At which thickness of a film with (100) faces the density of states near the Fermi level of Nb2C (Pnma) reaches 0.73 states/eV per atom, within 0.02 states/eV per atom, is determined below by a series of optB88-vdW calculations in CP2K. The calculations used structures previously relaxed with r2SCAN. The available runs are restricted to the settings 5.4, 10.9, 16.3 and 21.7 Å.

The first run, at 21.7 Å, gives 0.55 states/eV per atom. Because the initial run was made at the extreme setting and its value was too low, the search could continue in one direction only. At 10.9 Å the value is 0.74 states/eV per atom. With this result the target of 0.73 states/eV per atom is met within the tolerance, and the search ends.